The transverse speed of sound of GaB2PN2 (I-4m2) should come to 6.125 km/s, within 0.020 km/s. The question is which biaxial strain in the (001) plane achieves this. Runs with PBEsol in Quantum ESPRESSO 7.5 are used to find out. Settings are fixed in advance. They are 0, +1.2, +2.4 and +3.6 %, and runs are possible at these only.

A first calculation at +1.2 % gives 6.084 km/s.

Too low so far. To find the direction, the next run is at 0 %. The result is 6.131 km/s.

The result meets the target of 6.125 km/s within the tolerance. The search stops after two runs.